The aim is the biaxial strain in the (001) plane at which Ba2ZrTiO6 (Fm-3m) has a band gap of 2.00 eV, within 0.02 eV. Runs with PBE in VASP are used to find it. The available settings are limited to 0, +1.5, +3 and +4.5 %.

At 0 %, the first result is 2.33 eV. The starting setting lay at the limit of the range, and its value exceeded the target. All remaining candidates lay on one side of it. +3 % was tried next and gave 2.10 eV. A straight line through the last two runs reaches the target at about +4.3 %. The nearest available setting, +4.5 %, gives 2.01 eV. The target of 2.00 eV is met within the tolerance, and the search is complete.